The question was at which thickness of a hydrogen-capped film with (111) faces the band gap of C (diamond) would be 3.080 eV, with a tolerance of 0.020 eV. It was answered by runs with rSCAN in VASP 6.6.1. Before these calculations, all structures had been relaxed using PBEsol. Calculations could be carried out only at 4.1, 8.2, 12.3 and 16.4 Å.

The run at 8.2 Å came first and gave 3.151 eV.
Because the value was too high and the direction of change was not yet known, 16.4 Å was tried next, with a result of 2.976 eV.
The target lay between the results at 8.2 Å and 16.4 Å, so 12.3 Å, between the two, was tried next. It gave 3.070 eV.
This met the tolerance, and the search stopped after three runs.